Candidates from crystals of space group I-42d with a target elastic constant C44

Candidates: 11 crystals of space group I-42d. Target: an elastic constant C44 of 89.2 GPa, within 4.0 GPa. Method SevenNet-0, code SevenNet, one candidate per run. The table lists the formation energy of every candidate, taken from earlier calculations.

```
candidate  formation energy (eV/atom)
MgGeAs2                       −0.2892
Ga2GeS                        −0.3093
Al2GeSe                       −0.3925
CdSiAs2                       −0.1361
MgGeN2                        −0.6058
Sn3Sb                          0.0249
CdSiP2                        −0.2255
Sn3Bi                          0.0133
CdGeP2                        −0.1148
LiGaSe2                       −0.9157
BeGeN2                        −0.6840
```

The choice follows a trend seen in earlier results for crystals of space group I-42d: where the formation energy is higher, the elastic constant C44 is mostly lower.

Run 1 is MgGeAs2. Its elastic constant C44 is 16.7 GPa.

The result falls short of the target. Next is a crystal with a lower formation energy, BeGeN2 (−0.6840 eV/atom), which gives 167.4 GPa.

A linear estimate from the last two results gives a formation energy of about −0.4791 eV/atom. The closest remaining candidate is Al2GeSe (−0.3925 eV/atom), which yields 20.3 GPa.

Linear estimate: formation energy about −0.5290 eV/atom. Nearest remaining candidate: MgGeN2, at −0.6058 eV/atom. Result: 113.7 GPa.

Outcome: none. Interval for the formation energy, from the results and the search rule: −0.6058 eV/atom to −0.3925 eV/atom. Untried candidates in that interval: none. Closest result: MgGeN2, 113.7 GPa.